Our aim is to find the biaxial strain in the (110) plane at which BeS (zinc blende) has a mean nearest-neighbour distance of 2.078 Å, within 0.001 Å. To this end we carry out a series of SevenNet-0+D3(BJ) calculations in SevenNet. Here the choice is limited: a run can be performed at -1.5, -0.75, 0, +0.75 and +1.5 %, and at no other setting.

At 0 %, the first calculation gives a value of 2.088 Å. To correct a value that is too high, we use the fact that stretching a crystal usually moves its atoms apart. It points to -0.75 % as the next setting, for which we find 2.078 Å. This meets the target of 2.078 Å within the tolerance, which brings the search to an end.